Among 12 point defects in crystals that contain selenium, we look for a maximum gap near the Fermi level of 1.410 eV within 0.030 eV, computing each candidate with r2SCAN+D3(BJ) in the unnamed plane-wave code.

The following table gives the change in volume per atom of the candidates, as obtained in earlier calculations.

| candidate | crystal structure | defect | change in volume (%) |
|---|---|---|---|
| Bi2Se3 | R-3m | Cl-doped, cell of 35 atoms | 0.7 |
| Sb2TeSe2 | R3m | As-doped, cell of 35 atoms | -0.9 |
| Se | P3_121 | As-doped, cell of 27 atoms | -3.2 |
| AlCuSeS | Cm | Br-doped, −2.25% biaxial strain in the (11-20) plane, cell of 36 atoms | 0.1 |
| W2Se3S | P3m1 | V-doped, cell of 24 atoms | -0.8 |
| ZnIn2Se4 | I-4 | Ga-doped, +0.75% biaxial strain in the (001) plane, cell of 35 atoms | 0.9 |
| SnSe2 | CdI2 type | 11.1% Hf | 0.1 |
| MoSe2 | P6_3/mmc | Te-doped, cell of 24 atoms | 1.8 |
| GaCuSe2 | I-42d | O-doped, cell of 40 atoms | -1.9 |
| BiSb3Te5Se | R3m | P-doped, cell of 40 atoms | -1.6 |
| Ga3In3Te4Se2 | Cm | Sb-doped, cell of 36 atoms | -1.3 |
| Al8Se5S3 | P3m1 | Sn-doped, cell of 48 atoms | 0.0 |

Earlier results indicate that, among point defects in crystals that contain selenium, the maximum gap near the Fermi level is mostly larger when the change in volume per atom is larger. We let this guide the search.

1. For Sn-doped Al8Se5S3, the first candidate, we obtain a maximum gap near the Fermi level of 1.140 eV.
2. Since the result is too low, we go to a larger change in volume per atom: Ga-doped ZnIn2Se4, at 0.9 %, gives 1.412 eV.

This crystal is the one the search looks for, and the search ends after two runs.